**Screening films with (11-20) faces for a target surface energy**

The aim is to find which of 12 films with (11-20) faces has a surface energy of 1.226 J/m², within 0.080 J/m². The surface energy is calculated with r2SCAN+rVV10 in the unnamed code, one candidate at a time. For each candidate, the mean nearest-neighbour distance has been computed before. The following table lists these values.

| candidate | crystal structure | film | mean nearest-neighbour distance (Å) |
|---|---|---|---|
| WMoN2(11-20) | P3m1 | 4.4 Å | 1.960 |
| InCuO2(11-20) | P6_3/mmc | 5.0 Å | 1.878 |
| Y2ScGaN4(11-20) | R3m | 4.9 Å | 2.100 |
| BaMg2As2(11-20) | P-3m1 | 8.9 Å | 2.745 |
| ThAl2(11-20) | P6/mmm | 4.4 Å | 2.792 |
| MgCdS2(11-20) | P3m1 | 6.1 Å | 2.418 |
| CdPbTe2(11-20) | R-3m | 11.2 Å | 2.948 |
| SiC2(11-20) | P3m1 | 4.4 Å | 1.636 |
| ZrZnN2(11-20) | P3m1 | 9.8 Å | 1.968 |
| NaBiO3(11-20) | R-3 | 11.2 Å | 2.112 |
| RbPb2AsBr2(11-20) | P-6m2 | 4.3 Å | 2.957 |
| ZnTe(11-20) | P6_422 | 11.4 Å | 2.612 |

In earlier results for films with (11-20) faces, candidates with a larger mean nearest-neighbour distance have mostly had a lower surface energy. This is used here to narrow the choice.

The first candidate is ZnTe(11-20), and its surface energy comes out as 0.542 J/m². The value is below the target. The next candidate therefore has a smaller mean nearest-neighbour distance: NaBiO3(11-20), at 2.112 Å, gives 1.172 J/m². Its result matches the target of 1.226 J/m² within the tolerance, so the search stops after two runs with this crystal.